# Screening of crystals of space group P-3m1 for a given Debye temperature

This search aims to identify, among 13 crystals of space group P-3m1, one whose Debye temperature equals 271.6 K within 10.0 K. The Debye temperature of each candidate is computed individually with r2SCAN in the unnamed code.

Values of the volume per atom from earlier calculations are available for all candidates and are collected below.

| candidate | volume per atom (Å³) |
|---|---|
| AlAg | 16.544 |
| Nb4Al2CN | 14.233 |
| Zr4Al2CN | 16.887 |
| Ru2W | 14.625 |
| Hf2CO | 12.183 |
| PdPtSn2 | 20.226 |
| Hf2TiC2N | 11.480 |
| Hf2TaC2N | 11.726 |
| AlGa2InO6 | 10.624 |
| AlCu2Pt | 13.408 |
| NiAgSn2 | 19.794 |
| K3NaTe2O8 | 17.344 |
| Hf2TiCN2 | 11.224 |

For crystals of space group P-3m1, the Debye temperature is mostly lower where the volume per atom is larger, according to earlier results. This relation informs the selection.

The search starts with AlGa2InO6, for which the calculation gives 561.4 K.

As the value is too high, a candidate with a larger volume per atom is selected, namely Zr4Al2CN, with 16.887 Å³. Its result is 544.3 K.

Because the result lies above the target, the choice falls on a crystal with a larger volume per atom, namely PdPtSn2 (20.226 Å³). The calculated value is 232.5 K.

The straight line defined by the two most recent results reaches the target at a volume per atom near 19.807 Å³. Accordingly, NiAgSn2 is calculated next, its volume per atom of 19.794 Å³ being the closest among those left. The result is 257.9 K.

Since the value falls short of the target, the next candidate should have a smaller volume per atom. The calculation for K3NaTe2O8, whose volume per atom is 17.344 Å³, gives 267.7 K.

This lies within the tolerance, and the crystal is accordingly the one being looked for.